My target is a band gap of 0.921 eV for Ga4Se3S (Cm), with a tolerance of 0.030 eV. I vary the share of Se replaced by Te and calculate each setting with r2SCAN+D3(BJ) in the unnamed plane-wave code. For this question I am limited to the settings 0, 33.3, 66.7 and 100 %, and I cannot place runs between them.

My first calculation was at 33.3 %. The result is 1.282 eV.

That is too high, but from one run I cannot yet say which way the setting should change. A second run at 100 % gives 0.905 eV.

This meets the target within the tolerance, so I concluded the search after two runs.

The runs, interpolated, give about 97.2 % as the setting for exactly 0.921 eV.